For CO2 (Pa-3), the pressure giving a volume per atom of 13.1 Å³, to within 0.2 Å³, was sought through a series of calculations with HSE06+D3 in VASP. The runs were restricted to the following settings: 0, 1, 2 and 4 GPa.

The run at 4 GPa came first and gave 11.9 Å³. The value so far was too low. Since pressure lowers the volume per atom, the next run used 1 GPa, which gave 13.9 Å³. A straight line through the last two runs reached the target at about 2.2 GPa. The nearest available setting, 2 GPa, gave 13.0 Å³. This met the tolerance, and the search stopped after three runs.

The table below gives every run described above, in the order of execution.

| pressure (GPa) | volume per atom (Å³) |
|---|---|
| 4 | 11.9 |
| 1 | 13.9 |
| 2 | 13.0 |